**Search among crystals that contain manganese for a crystal with a given Fermi velocity**

To find a Fermi velocity of 3.69 ×10⁵ m/s within 0.20 ×10⁵ m/s among 14 crystals that contain manganese, candidates are calculated one at a time with PBE in CP2K 2026.2. From earlier calculations, the candidates have the following mean nearest-neighbour distances.

| candidate | structure | mean nearest-neighbour distance (Å) |
|---|---|---|
| Mn2SbAs | P-6m2 | 2.66 |
| MnNi2Sn | Heusler | 2.65 |
| MnRh | CsCl type | 2.64 |
| Mn2TeS | R-3m | 2.67 |
| MnCdO2 | R-3m | 2.27 |
| TaMnH | Amm2 | 1.89 |
| MnPtSb | half-Heusler | 2.72 |
| MnAuSn | half-Heusler | 2.78 |
| MnGaNiPt | F-43m | 2.62 |
| Ti2MnMo | P2/m | 2.57 |
| MnGaCo2 | Heusler | 2.49 |
| Mn2WSn | Heusler | 2.65 |
| MnFeCo2 | P4/mmm | 2.47 |
| MnNi | P4/mmm | 2.53 |

Since earlier results for crystals that contain manganese show that a larger mean nearest-neighbour distance mostly goes with a higher Fermi velocity, the choice follows this trend. For the first candidate, Mn2SbAs, the Fermi velocity is 4.12 ×10⁵ m/s. Being too high, the result calls for a smaller mean nearest-neighbour distance. MnGaNiPt, with 2.62 Å, gives 4.88 ×10⁵ m/s. MnGaNiPt moved away from the target despite the rule of thumb, showing that the mean nearest-neighbour distance does not decide alone. The search continues. Since the result is too high, we turn to a smaller mean nearest-neighbour distance and take MnFeCo2 (2.47 Å). It gives 3.09 ×10⁵ m/s. A linear estimate from the last two results places the target at a mean nearest-neighbour distance of about 2.52 Å. The closest remaining candidate is MnNi, at 2.53 Å, which gives 3.60 ×10⁵ m/s. It is thus the crystal sought, identified after four runs.